### Screening crystals that contain lead for a target minimum direct gap

Target: a minimum direct gap of 2.15 eV, within 0.07 eV, among 11 crystals that contain lead. Each candidate is calculated in turn with LDA in GPAW 26.7.0. Structures used here had been relaxed beforehand with PBEsol.

The mean atomic mass of every candidate is already known and is listed below.

```
candidate            mean atomic mass (u)
PbZrO3 (I4/mcm)                     69.28
HfTi2Pb3O9 (P4mm)                   69.32
Sn2Pb4P2O13 (Imm2)                  63.63
Nb2PbO6 (P-31m)                     54.33
ZrSnPb2O6 (R3m)                     72.03
Pb3SeS2 (Immm)                     127.45
CaZrTiPbO6 (Pmm2)                   48.24
CsKPb2I6 (P4/mmm)                  134.78
Ti2SnPb3O9 (P4/mmm)                 65.34
ZrTiSnPbO6 (Pmm2)                   56.10
Sr3Nb4Pb3S16 (C2/m)                 68.04
```

Earlier results for crystals that contain lead show that those with a higher mean atomic mass mostly have a smaller minimum direct gap. This guides the choice of candidates. Ti2SnPb3O9 was calculated first and gives 1.69 eV. With the result too low, the search moves to CaZrTiPbO6, whose mean atomic mass is 48.24 u, a lower value. It yields 2.96 eV. A straight line through the last two results puts the target at a mean atomic mass of about 59.15 u. Of the remaining candidates, ZrTiSnPbO6 comes nearest (56.10 u), and it gives 2.13 eV. That matches the target of 2.15 eV, and the search ends after three runs.